The aim is a volume per atom of 16.590 Å³ (tolerance 0.005 Å³) for Cu3Ag3Sn2 (Pm), to be reached by varying the biaxial strain in the (001) plane. Calculations use PET-MAD-S 1.6 in UPET. Only the settings 0, +0.8, +1.6 and +2.4 % are admissible for the calculations.

Starting from +2.4 %, the calculation gives 16.669 Å³. The value obtained so far is too high. It is known that stretching a crystal usually gives it more volume, so the search moves to +0.8 % and obtains 16.587 Å³. The search is complete after two runs, since this value matches the target within the tolerance. By interpolation, the setting for exactly 16.590 Å³ is about +0.859 %.